To find which of 13 crystals of space group C2/m reaches a longitudinal speed of sound of 7.6 km/s within 0.1 km/s, the candidates are calculated in turn with MACE-MPA-0 in MACE.

The following table gives the mean atomic mass of every candidate, which is known in advance.

| candidate | mean atomic mass (u) |
|---|---|
| Pd4SiGe | 87.73 |
| Zr2Ti2NbN5 | 44.11 |
| MnCoGe2 | 64.78 |
| MgFeS2O8 | 22.69 |
| HfTi2NbO8 | 41.26 |
| InAg7O4 | 77.83 |
| Co3Ni2Si10 | 38.34 |
| MoP2 | 52.63 |
| Ti4CrMoN6 | 35.29 |
| CdCu2SnO4 | 52.78 |
| Al6CuRu2 | 47.51 |
| MgZnCdO3 | 41.68 |
| Fe3Ni2Pt | 80.00 |

Among crystals of space group C2/m, a higher mean atomic mass has mostly gone with a lower longitudinal speed of sound in earlier results. This trend guides the choice of candidates.

The search begins with Pd4SiGe, which gives 4.5 km/s. The last result falls short of the target, so MoP2 is calculated next, with a lower mean atomic mass of 52.63 u. It gives 6.9 km/s. From the last two points, a straight line predicts a mean atomic mass of roughly 42.39 u. The nearest remaining crystal is MgZnCdO3, with 41.68 u. It yields 5.8 km/s. Contrary to the rule of thumb, MgZnCdO3 lies further from the target than the previous candidate. This shows that the mean atomic mass is not the only factor, and the search goes on. To bring the value up, the next candidate should have a lower mean atomic mass. The choice is Ti4CrMoN6, at 35.29 u, which gives 8.1 km/s. The last two results, joined by a straight line, meet the target at a mean atomic mass of about 36.68 u. Of the remaining crystals, Co3Ni2Si10 (38.34 u) is closest. It gives 7.6 km/s. With this result inside the tolerance, the crystal is identified, and the workflow stops after five runs.